Calculations with HSE06 in the unnamed plane-wave code, one candidate at a time, are used to find which of 8 crystals of space group I-42d has a band gap of 2.19 eV, allowing 0.20 eV. The mean atomic mass of all candidates is already available and is shown below.

| candidate | mean atomic mass (u) |
|---|---|
| InAgS2 | 72 |
| InCuSe2 | 84 |
| BeCN2 | 12 |
| AlCuTe2 | 86 |
| MgGeP2 | 40 |
| CdGeAs2 | 84 |
| GeO2 | 35 |
| CO2 | 15 |

The choice is guided by a trend seen in earlier results for crystals of space group I-42d: those with a higher mean atomic mass mostly have a smaller band gap.

The calculation begins with GeO2 and returns 5.81 eV. Since the value is above the target, the search moves to a crystal with a higher mean atomic mass, namely InAgS2 (72 u), which gives 1.52 eV. Being too low, the result points towards a lower mean atomic mass, so MgGeP2 is tried next. Its mean atomic mass is 40 u, and it yields 2.11 eV. The search ends with MgGeP2, which gives 2.11 eV, close enough to 2.19 eV, after three runs in all.